The aim is to find which of 15 crystals that contain indium has a shear modulus of 92.08 GPa, within 4.00 GPa. The shear modulus is calculated for one candidate at a time with PET-MAD-S 1.6 in UPET. Values of mean nearest-neighbour distance from earlier calculations are collected for all candidates in the following table.

```
candidate    structure  mean nearest-neighbour distance (Å)
Al5In2As5P2        R3m                               2.4482
CsRbInAgI6       F-43m                               3.1911
Y2In3N5           Immm                               2.3449
ZrHfIn2N4         Imma                               2.2793
InAlN2           P-4m2                               1.9749
Y3Al2InN6           Cm                               2.0509
MgIn2SnAs4          P1                               2.6148
GaInTlSb3         Imm2                               2.7697
GaInSe3       P6_3/mmc                               2.6030
InAg7            Fm-3m                               2.9396
InBP2              R3m                               2.1268
NaIn3Sb2Te2      P-4m2                               2.8547
YInN2           P4/nmm                               2.2782
Ga4In4Sb7As         Pm                               2.6840
Ga2InAsP2        I-4m2                               2.4273
```

For crystals that contain indium, earlier results show that a larger mean nearest-neighbour distance mostly goes with a lower shear modulus, and the choice of candidates followed this trend. The first candidate is YInN2, and its shear modulus comes out as 105.06 GPa. Because this is too high, we move to a larger mean nearest-neighbour distance and calculate Ga2InAsP2, whose mean nearest-neighbour distance is 2.4273 Å. This gives 38.86 GPa. A linear estimate from the last two results points to a mean nearest-neighbour distance of about 2.3074 Å. The closest remaining candidate is ZrHfIn2N4, with 2.2793 Å, which gives 123.12 GPa. A straight line through the last two results puts the target at a mean nearest-neighbour distance of about 2.3338 Å. Of the remaining candidates, Y2In3N5 comes nearest (2.3449 Å), and it gives 95.11 GPa. The result matches the target of 92.08 GPa within the tolerance, so this crystal is the one sought.